Matching a target formation energy within a set of crystals of four elements

The task is to pick, from 13 crystals of four elements, a crystal whose formation energy is -1.567 eV/atom, within 0.100 eV/atom. The formation energy is computed with r2SCAN in the unnamed plane-wave code, one candidate after another.

Here is the mean nearest-neighbour distance for each candidate, taken from earlier calculations:

```
candidate    structure  mean nearest-neighbour distance (Å)
ZrSiGe2O8         P2/m                                1.852
LiTa2HO6            R3                                1.757
MgCd3Co2O6        P31m                                2.014
Ta2MoCN2          Amm2                                2.062
CdHgAsBr           R3m                                2.645
Ru2SnPbO6       P4/mmm                                2.135
RuMoSiC           P3m1                                2.235
AlGaCu10Hg4       Cmmm                                2.565
Mg2GeSnO6         C2/m                                1.978
KNbWO6            Imma                                2.029
Ba2TaAlO6        Fm-3m                                2.149
AlInCu2O4        P-3m1                                1.897
ScZn4InO7     P6_3/mmc                                1.982
```

Among crystals of four elements, the earlier results show a trend: a larger mean nearest-neighbour distance mostly comes with a higher formation energy. This tells us where to look.

1. The first candidate is MgCd3Co2O6, with a formation energy of -1.369 eV/atom.
2. This is too high. Going to a smaller mean nearest-neighbour distance leads to Mg2GeSnO6, at 1.978 Å, which gives -2.175 eV/atom.
3. Too low, so the next choice is ScZn4InO7, whose mean nearest-neighbour distance is larger at 1.982 Å. The result is -2.043 eV/atom.

To sum up the three runs: the results and the search rule point to a mean nearest-neighbour distance somewhere between 1.982 Å and 2.014 Å for the crystal we want. Looking through the candidates not yet tried, none has a mean nearest-neighbour distance in that interval. The best result so far remains -1.369 eV/atom, for MgCd3Co2O6.